**Search among crystals of space group P3m1 for a given band gap**

Among 11 crystals of space group P3m1, one is sought whose band gap lies within 0.10 eV of 1.14 eV. Each candidate is calculated in turn with AM05 in ABINIT.

The candidates and their volume per atom, as obtained in earlier calculations, are set out below.

```
candidate  volume per atom (Å³)
ScAlBN3                    10.1
YAlBN3                     11.1
GaAlN2                     11.0
AlBSbP                     19.3
SiSn7                      33.1
Mg2TeSe                    30.0
InBSbP                     21.5
GaBSbP                     19.0
AlGaBN3                     9.2
AlInBN3                    10.5
HfSiC2                     12.9
```

Earlier work on crystals of space group P3m1 shows that a larger volume per atom is mostly found together with a smaller band gap, and this is used to direct the search.

InBSbP is calculated first, giving a band gap of 0.24 eV. This is too low, so a crystal with a smaller volume per atom is taken next: HfSiC2, with 12.9 Å³. It gives 1.20 eV. That identifies the crystal in question, and the search stops here.